**Searching crystals that contain zirconium for a chosen elastic constant C44**

This example shows how to search 16 crystals that contain zirconium for an elastic constant C44 of 58 GPa, to within 2 GPa, by calculating the elastic constant C44 of one candidate at a time with EAM in LAMMPS. Earlier calculations provide the following values of the volume per atom for the candidates.

<table>
<tr><th>candidate</th><th>structure</th><th>volume per atom (Å³)</th></tr>
<tr><td>ZrPd5</td><td>F-43m</td><td>16.545</td></tr>
<tr><td>ZrTaW2Mo4</td><td>R-3m</td><td>16.635</td></tr>
<tr><td>ZrAlCu2</td><td>Heusler</td><td>15.233</td></tr>
<tr><td>Zr2FePd3</td><td>R-3m</td><td>16.685</td></tr>
<tr><td>ZrCo2</td><td>cubic Laves</td><td>13.876</td></tr>
<tr><td>ZrAg5</td><td>P4/mmm</td><td>18.201</td></tr>
<tr><td>ZrTa</td><td>R-3m</td><td>20.605</td></tr>
<tr><td>ZrTiCu2</td><td>P4/mmm</td><td>15.339</td></tr>
<tr><td>Zr2Ta</td><td>P3m1</td><td>21.170</td></tr>
<tr><td>Zr2Co3Ni</td><td>R-3m</td><td>13.768</td></tr>
<tr><td>MgZr3</td><td>Cu3Au type</td><td>22.517</td></tr>
<tr><td>Zr2Ta3</td><td>R-3m</td><td>19.822</td></tr>
<tr><td>Zr2FeAu3</td><td>R-3m</td><td>18.098</td></tr>
<tr><td>Zr2FeNi3</td><td>R-3m</td><td>13.496</td></tr>
<tr><td>MgZr2Ti</td><td>P4/mmm</td><td>21.149</td></tr>
<tr><td>Zr4CoAg</td><td>I422</td><td>19.947</td></tr>
</table>

A helpful pattern from earlier results on crystals that contain zirconium is that a larger volume per atom usually comes with a lower elastic constant C44. We follow it when choosing.

First, ZrCo2: the calculation gives 76 GPa.

The result is above the target, so the next candidate should have a larger volume per atom. We choose Zr2FePd3, with 16.685 Å³, and get 51 GPa.

Using a linear estimate from the last two results, the target should lie at a volume per atom of about 15.898 Å³. The nearest candidate left is ZrTiCu2, at 15.339 Å³, which gives 74 GPa.

The last two results define a straight line that reaches the target at a volume per atom of about 16.275 Å³. ZrPd5, with 16.545 Å³, is the closest of the remaining crystals, and it gives 57 GPa.

This is within the tolerance, so this crystal is the one we were looking for.